Adjusting the share of Ge replaced by Ti to set the formation energy of Ge2N2O (Cmc2_1)

Using the unnamed code with PBEsol, we search for the share of Ge replaced by Ti at which the formation energy of Ge2N2O (Cmc2_1) comes to -0.89 eV/atom within 0.05 eV/atom. The calculations are limited to a fixed set of settings, namely 25, 50, 75 and 100 %.

The first run, at 100 %, gives -1.87 eV/atom. Next came 50 %, which gave -1.21 eV/atom. It was chosen because the first run, made at the outermost setting, had produced a value that was too low, leaving only the settings on one side.

A linear estimate through the two most recent results points to about 26 %. At 25 %, the nearest setting available, we get -0.91 eV/atom. With the result inside the tolerance around the target of -0.89 eV/atom, the search is complete.